The aim was to find the biaxial strain in the (001) plane at which the in-plane stress of Mg2TeSe (I-42d) reached 0.8 GPa, within 0.1 GPa. This was determined by calculations with vdW-DF-cx in SIESTA. Only the settings -2.4, -1.2, +1.2 and +2.4 % were accessible to the calculations.

Starting at −1.2 %, the calculation gave a value of −0.5 GPa. The current value was too low, and because more stretching needs more tensile stress, the search turned to the side this implied. At +1.2 % the result was 0.4 GPa.

Drawing a straight line through the two most recent results gave an estimate of about +2.3 %. At +2.4 %, the nearest setting available, the value was 0.8 GPa. The value was within the tolerance, so the search concluded after three runs.